For Ba2HfTiO6 (Pmm2), the question is which biaxial strain in the (001) plane gives a density of 7.451 g/cm³, with a tolerance of 0.020 g/cm³. The runs use PBEsol in Quantum ESPRESSO 7.5. Calculations are available only at -2, -1, 0, +1 and +2 %.

The search begins at 0 %, which gives 7.263 g/cm³. So far the value is too low. It is known that stretching a crystal usually lowers its density, and this points to -1 % as the next setting. The calculation there gives 7.355 g/cm³.

A linear estimate from the two latest runs gives about -2.0 %. Running at -2 %, the closest available setting, yields 7.444 g/cm³. This meets the target of 7.451 g/cm³ within the tolerance, which ends the search.